Goal: a band gap of 0.23 eV (tolerance 0.03 eV) among 12 crystals that contain indium. Method: PBEsol in the unnamed plane-wave code, one candidate per run.

For each candidate, the shortest interatomic distance from earlier calculations is as follows.

| candidate | structure | shortest distance (Å) |
|---|---|---|
| In2Au | Fm-3m | 2.83 |
| InBi | zinc blende | 2.91 |
| In2O3 | P-3m1 | 2.08 |
| InP | Pm-3n | 2.56 |
| InSe | P6_3/mmc | 2.62 |
| AlZnInO4 | R3m | 1.88 |
| InN | wurtzite | 2.16 |
| Rb2InAgCl6 | Fm-3m | 2.52 |
| InPd3 | Cu3Au type | 2.81 |
| In3Ru | P4_2/mnm | 2.65 |
| InSb | zinc blende | 2.82 |
| Zn3In2O6 | R3m | 1.93 |

Earlier results for crystals that contain indium link the two properties: a larger shortest interatomic distance mostly means a smaller band gap. I pick the candidate accordingly.

1. Starting candidate: InPd3, result 0.00 eV.
2. Since the value falls short of the target, I took In3Ru, whose shortest interatomic distance is smaller at 2.65 Å. The result was 0.23 eV.

This crystal is the one I was looking for.